This search looks among 11 films with (11-20) faces that contain sulfur for one whose electron affinity is 4.0 eV within 0.1 eV, calculating candidates one by one with HSE06@PBE in GPAW 26.7.0. The calculations start from structures that had already been relaxed with r2SCAN.

Earlier calculations provide the band gap for every candidate, as summarised below.

| candidate | crystal structure | film | band gap (eV) |
|---|---|---|---|
| ZnPbS2(11-20) | R3m | 7.8 Å | 2.5 |
| BaNa2S2(11-20) | P-3m1 | 11.4 Å | 3.3 |
| Zn2TeS(11-20) | R3m | 4.0 Å | 3.6 |
| Mg3HgSe2S2(11-20) | P3m1 | 6.2 Å | 3.0 |
| MgHg2S3(11-20) | P3m1 | 6.2 Å | 2.3 |
| NaYS2(11-20) | R-3m | 8.0 Å | 3.6 |
| CdHgS2(11-20) | R3m | 6.2 Å | 2.1 |
| PbS(11-20) | P6_3mc | 4.1 Å | 2.4 |
| GaInS3(11-20) | R3c | 9.5 Å | 2.0 |
| ZnHgS2(11-20) | R3m | 5.9 Å | 2.5 |
| MgBeHgS3(11-20) | P3m1 | 7.7 Å | 2.9 |

For films with (11-20) faces that contain sulfur, earlier results indicate that the electron affinity is mostly smaller where the band gap is larger, and the search made use of this.

The search starts with CdHgS2(11-20), for which the electron affinity is 4.2 eV. To bring the result down, we choose a crystal with a larger band gap, MgHg2S3(11-20) at 2.3 eV, which gives 4.1 eV. Since this result lies within the tolerance, the crystal is the one sought, and no further candidates were needed.